### Which of the films with (100) faces has the wanted ionisation energy

Search among 10 films with (100) faces for an ionisation energy of 6.1 eV, tolerance 0.1 eV. Each candidate run separately with LDA in VASP.

Each candidate already has a calculated band gap. The values are below.

<table>
<tr><th>candidate</th><th>crystal structure</th><th>film</th><th>band gap (eV)</th></tr>
<tr><td>Zn3SeS2(100)</td><td>Imm2</td><td>3.8 Å</td><td>2.65</td></tr>
<tr><td>Bi2Se3(100)</td><td>Pnma</td><td>11.6 Å</td><td>0.89</td></tr>
<tr><td>GaInSb2(100)</td><td>Pmn2_1</td><td>8.8 Å</td><td>0.91</td></tr>
<tr><td>ScInN2(100)</td><td>C2/m</td><td>13.6 Å</td><td>1.57</td></tr>
<tr><td>CO2(100)</td><td>P4_12_12</td><td>9.9 Å</td><td>4.34</td></tr>
<tr><td>Zr2TeSO2(100)</td><td>P2_1</td><td>11.6 Å</td><td>0.94</td></tr>
<tr><td>ZrHfO4(100)</td><td>Pmmn</td><td>5.3 Å</td><td>2.44</td></tr>
<tr><td>GaIn2As3(100)</td><td>I-4m2</td><td>8.3 Å</td><td>0.79</td></tr>
<tr><td>Ag2Se(100)</td><td>Cmcm</td><td>6.8 Å</td><td>1.00</td></tr>
<tr><td>ZrO2(100)</td><td>P4_2/nmc</td><td>3.6 Å</td><td>3.57</td></tr>
</table>

For films with (100) faces, a larger band gap mostly goes with a higher ionisation energy. That is from earlier results. We use it to pick the next candidate.

Run 1 is GaIn2As3(100). Its ionisation energy comes out at 5.0 eV.

Under target, so larger band gap next. Candidate ZrHfO4(100), band gap 2.44 eV. Result: 4.9 eV.

Wrong direction with ZrHfO4(100), despite its band gap. Keep searching. Under target, so larger band gap next. Candidate ZrO2(100), band gap 3.57 eV. Result: 6.4 eV.

Too high. Next comes Zn3SeS2(100), whose band gap is smaller at 2.65 eV. Its result is 6.1 eV.

That matches the target of 6.1 eV. This is the crystal we looked for.